Using PBEsol in VASP, we look for the thickness of a film with (010) faces that brings the mean nearest-neighbour distance of HfTi3N2 (Amm2) to 2.053 Å, within 0.002 Å. Calculations are available at 3.5, 7, 10.4 and 13.9 Å and at no other settings.

The search begins with a run at 10.4 Å, which gives 2.064 Å. This is too high, and a single run does not show which way to go. So a second run is made at 13.9 Å. It gives 2.070 Å. Since the last step went the wrong way, the next run is at 7 Å, on the other side. The result is 2.052 Å. This meets the tolerance, and the search finishes.